### Adjustment of share of Mg replaced by Zn to reach a specified lattice parameter c for MgF2 (P4_2/mnm)

A target lattice parameter c of 3.13 Å for MgF2 (P4_2/mnm), within 0.01 Å, is approached by varying the share of Mg replaced by Zn, with each run computed using SevenNet-l3i5+D3(BJ) in SevenNet. No settings other than 0, 25, 50, 75 and 100 % were available for the calculations.

The first run, at 0 %, gives 3.07 Å. The value from the first run at an extreme setting was found to be too low, which left settings on one side only. 25 % was taken next and gave 3.10 Å. From a straight line through the two most recent results, the target is expected at about 50 %. At 50 %, the nearest available setting, 3.13 Å is obtained. The tolerance is therefore satisfied, and the search was completed after three runs.